### Tuning the maximum atomic spin moment of MnAlCo2 (Heusler) by share of Co replaced by Ni

Here we look for the share of Co replaced by Ni at which the maximum atomic spin moment of MnAlCo2 (Heusler) equals 2.884 μB, within 0.010 μB, based on r2SCAN calculations in GPAW 26.7.0. Before these calculations, all structures had been relaxed with PBEsol. Runs are available only at the following settings: 0, 6.25, 12.5 and 25 %.

The first calculation is done at 25 % and comes out at 3.014 μB. Since the first value, taken at one end of the available settings, was too high, the remaining candidates all lie on a single side. Next comes 6.25 %, and it gives 2.855 μB.

A linear estimate based on the last two runs suggests 9.7 %. Since 12.5 % is the nearest setting available, that is where the next run goes. It gives 2.883 μB. That is within the tolerance of the target, so the search ends after three runs in total.